The aim is a density of 4.88 g/cm³ for Al2InN3 (Cc), within 0.01 g/cm³. The biaxial strain in the (001) plane required is searched for with SevenNet-l3i5 in SevenNet. Calculations are available for -2.25, -1.5, -0.75 and 0 % only.

A first run at 0 % gives 4.79 g/cm³. So far the value is too low. −0.75 % is tried next, since stretching a crystal usually lowers its density. It gives 4.84 g/cm³. A linear estimate from the last two runs places the target at about −1.35 %, so the nearest available setting, −1.5 %, is used. It gives 4.89 g/cm³. The target is thus met within the tolerance after three runs.

Each run described above is listed in the table, in order of execution.

| strain (%) | density (g/cm³) |
|---|---|
| 0 | 4.79 |
| −0.75 | 4.84 |
| −1.5 | 4.89 |